Search over 11 crystals that contain yttrium for a volume per atom of 27.1 Å³, within 0.2 Å³. Method: PBE. Program: VASP. One candidate per run. The table lists the mean atomic mass of all candidates, known beforehand.

```
candidate  structure  mean atomic mass (u)
Y4P2Se3        P-6m2                 72.72
Y2ScInN4        Cccm                 49.20
Y2Si2O7         C2/m                 31.45
Y3Co2Ni7        R-3m                 66.29
LuYNi8B8       P-4m2                 45.55
Y2ZrO5          Cmcm                 43.63
Y3Fe6NiB2   P6_3/mmc                 56.84
Y4AlGa3N8         Pm                 43.99
Y3CrB7          Cmcm                 35.85
Y2GaN3          P3m1                 48.26
YNbO4         P2_1/c                 40.97
```

The choice follows a trend seen in earlier results for crystals that contain yttrium. There, a higher mean atomic mass mostly means a larger volume per atom.

First candidate: Y3Co2Ni7, with 14.4 Å³. That is too low. So the next candidate has a higher mean atomic mass: Y4P2Se3, with 72.72 u. It gives 27.0 Å³. Result: Y4P2Se3, with 27.0 Å³. This meets the target.